# Finding the biaxial strain in the (11-20) plane that brings ZnGeO3 (R-3) to a chosen volume per atom

We look for the biaxial strain in the (11-20) plane that brings the volume per atom of ZnGeO3 (R-3) to 10.10 Å³, within 0.03 Å³, using rigid-ion Morse calculations in LAMMPS. Only the settings -1.5, 0, +1.5 and +3 % are available for calculation.

At 0 %, the calculation returns 9.73 Å³.

The value so far is too low. Since stretching a crystal usually gives it more volume, the next run moves to +1.5 %, which gives 9.93 Å³.

A linear estimate places the target around +2.8 %. We take the nearest setting, +3 %, and obtain 10.12 Å³.

This one is within the tolerance, and the search finishes.